## A target maximum zone-centre phonon frequency without LO shift among crystals of 5 elements

Which of 15 crystals of 5 elements has a maximum zone-centre phonon frequency without LO shift of 707.38 cm⁻¹, within 30.00 cm⁻¹? To find out, we calculate the maximum zone-centre phonon frequency without LO shift with SevenNet-l3i5 in SevenNet 0.13.0 for one candidate after another. We already have the mean nearest-neighbour distance of every candidate from earlier calculations. These values are:

| candidate | mean nearest-neighbour distance (Å) |
|---|---|
| LiScZrHfO6 (I-4) | 2.145 |
| RbCd2BO3F2 (R32) | 1.911 |
| Na3Ta2NbB2O12 (Amm2) | 1.838 |
| ZrHfNb2VN5 (Imm2) | 2.164 |
| BaCa3Nb2Al2O12 (I4mm) | 2.080 |
| HfAl2Cu2SnO8 (Imm2) | 1.982 |
| NaBe2BO3F2 (R32) | 1.591 |
| MgGa3InCdO8 (R3m) | 2.046 |
| Ba3ZrRuSnO9 (Amm2) | 2.221 |
| AlGaIn2S5O (Cm) | 2.296 |
| BaSrYTaO6 (F-43m) | 2.227 |
| Sr2Li2SeSF2 (P4mm) | 2.501 |
| BaNb2Al2Pb3O12 (I4mm) | 2.122 |
| KBe2BH2O3 (R32) | 1.577 |
| LiZrHfBiO6 (I-4) | 2.166 |

For crystals of 5 elements, earlier results suggest that a larger mean nearest-neighbour distance usually comes with a lower maximum zone-centre phonon frequency without LO shift, and the search follows this.

We start with Na3Ta2NbB2O12. Its maximum zone-centre phonon frequency without LO shift is 1338.80 cm⁻¹. The value is too high, which points to a larger mean nearest-neighbour distance. The next choice, Ba3ZrRuSnO9 at 2.221 Å, yields 720.20 cm⁻¹. This crystal is the one the search was for. It took two runs to find it.